The task is to identify which of 14 films with (010) faces that contain molybdenum reaches a surface energy of 3.196 J/m² within 0.060 J/m². Calculations with r2SCAN in VASP treat one candidate at a time.

For each candidate, the mean nearest-neighbour distance is known from earlier calculations and is given below.

| candidate | crystal structure | film | mean nearest-neighbour distance (Å) |
|---|---|---|---|
| NaMoO3F(010) | P2_1/m | 7.4 Å | 1.8991 |
| Ta2MoCN2(010) | Amm2 | 13.6 Å | 2.0420 |
| TiMo3N2(010) | Imm2 | 8.4 Å | 2.0669 |
| HfNb2MoC4(010) | C2/m | 6.3 Å | 2.0845 |
| W3Mo2(010) | Fmmm | 6.7 Å | 2.6817 |
| Ta2W2Mo(010) | Cm | 4.5 Å | 2.6010 |
| TaWMo(010) | Amm2 | 9.0 Å | 2.7151 |
| Zr3Ru2MoSi3(010) | Amm2 | 5.9 Å | 2.5547 |
| Ti2WMoC4(010) | C2/m | 4.6 Å | 2.0911 |
| Ti3MoN2(010) | Imm2 | 6.2 Å | 2.0138 |
| W5Mo(010) | Cmmm | 4.5 Å | 2.6039 |
| W3MoSi8(010) | Cmmm | 7.8 Å | 2.5229 |
| TaWMo3(010) | Cm | 6.7 Å | 2.6766 |
| Ti2Mo2CN(010) | Imm2 | 6.3 Å | 2.0257 |

Among films with (010) faces that contain molybdenum, a larger mean nearest-neighbour distance mostly goes with a higher surface energy, according to earlier results. The search makes use of this.

1. First, Ta2W2Mo(010) is calculated, giving a surface energy of 3.063 J/m².
2. This result is too low, so the next candidate has a larger mean nearest-neighbour distance: TaWMo3(010), with 2.6766 Å. It gives 3.199 J/m².

This is the crystal that was looked for, and the search ends.